Which of these 9 sheets that contain tellurium has an ionisation energy of 6.1 eV, within 0.1 eV? We find out by calculating one candidate after another with r2SCAN+D3(BJ)-ATM in the unnamed code.

Here is the band gap of each candidate, known from earlier calculations:

<table>
<tr><th>candidate</th><th>form</th><th>band gap (eV)</th></tr>
<tr><td>CdMoTeO6</td><td>2 layers</td><td>3.5</td></tr>
<tr><td>GaTeCl</td><td>2 layers</td><td>2.6</td></tr>
<tr><td>GeBiTe3</td><td>3 layers</td><td>0.9</td></tr>
<tr><td>ScSbTe3</td><td>3 layers</td><td>0.5</td></tr>
<tr><td>HfTeSe</td><td>single layer</td><td>0.2</td></tr>
<tr><td>MoTeSe</td><td>3 layers</td><td>1.1</td></tr>
<tr><td>GeSbTe3</td><td>single layer</td><td>1.0</td></tr>
<tr><td>Y2Te2Se</td><td>turned 180°, Te over Y</td><td>1.3</td></tr>
<tr><td>HfTeS</td><td>single layer</td><td>0.2</td></tr>
</table>

Earlier results on sheets that contain tellurium link the two properties. Where the band gap is larger, the ionisation energy is mostly higher as well, and this guides which candidate to try.

1. The first run, for HfTeS, gives 4.8 eV.
2. The value falls short. A larger band gap should help, so Y2Te2Se, at 1.3 eV. It gives 6.2 eV.

Y2Te2Se gives 6.2 eV, which meets the target of 6.1 eV. That took two runs.